The mean nearest-neighbour distance of CeAl2PbO6 (R32) is to reach 1.992 Å, within 0.002 Å, by choice of the biaxial strain in the (0001) plane. Runs use PBE in VASP. No settings other than -3.6, -2.4, -1.2 and 0 % are available for runs.

First run at −3.6 %: 1.978 Å. So far the result is too low, and because stretching a crystal usually moves its atoms apart, the search moves to −2.4 %: 1.991 Å. That is close enough to the target, so the search stops here.